### The substitution energy of gallium-doped crystals that contain silicon and the selection of a candidate

The search covered 10 gallium-doped crystals that contain silicon, and the aim was a substitution energy of 0.784 eV, within 0.080 eV. The substitution energy was obtained for each candidate in turn with r2SCAN in VASP 6.6.1.

For each candidate, the change in volume per atom was available from previous calculations, as the table shows.

| candidate | crystal structure | defect | change in volume (%) |
|---|---|---|---|
| HfSiC2 | R3m | Ga-doped, cell of 28 atoms | 1.211 |
| SiGe7 | Amm2 | Ga-doped, cell of 32 atoms | -0.060 |
| MnCo2Si | Heusler | Ga-doped, cell of 32 atoms | 0.513 |
| SrSiO3 | cubic perovskite | Ga-doped, cell of 40 atoms | 2.762 |
| ZrTiPt2Si2 | Pmn2_1 | Ga-doped, cell of 24 atoms | 0.729 |
| Si13Ge3 | Cm | Ga-doped, cell of 32 atoms | 0.459 |
| WMoSi4 | P2 | Ga-doped, cell of 36 atoms | 0.517 |
| Si5Ge7 | P3m1 | Ga-doped, cell of 36 atoms | 0.322 |
| TiSiC2 | P6_3mc | Ga-doped, cell of 32 atoms | 0.875 |
| TiTaSi2 | P-6m2 | Ga-doped, cell of 36 atoms | 0.425 |

Earlier results for gallium-doped crystals that contain silicon had shown that those with a larger change in volume per atom mostly had a higher substitution energy, and this guided the choice.

The first crystal calculated was Ga-doped Si5Ge7. Its substitution energy came out at 0.240 eV.

The result fell short of the target, and a candidate with a larger change in volume per atom was chosen, Ga-doped ZrTiPt2Si2 at 0.729 %. This gave 0.739 eV.

The crystal examined last was accordingly the one being looked for.